The problem is to find the biaxial strain in the (001) plane at which the band gap of KTiCuN2 (P-4m2) reaches 1.50 eV, within 0.01 eV. Calculations with G0W0@LDA in ABINIT are used to answer it. All structures entered the calculations in the form obtained from an earlier relaxation with PBEsol. The search is restricted to the settings at which runs can be performed, namely -0.5, 0, +0.5 and +1 %.

The first run, at -0.5 %, gives 1.72 eV. The first run was made at the extreme setting, and the value obtained is too high. Only settings on one side remain, so 0 % is taken next. It gives 1.65 eV. A linear estimate from the last two results places the target near +1.07 %. We therefore run at +1 %, the nearest setting available, and obtain 1.50 eV. This agrees with the target within the tolerance, and the search concludes.

For reference, the table below lists every run described above, in the order in which it was made.

| strain (%) | band gap (eV) |
|---|---|
| -0.5 | 1.72 |
| 0 | 1.65 |
| 1 | 1.50 |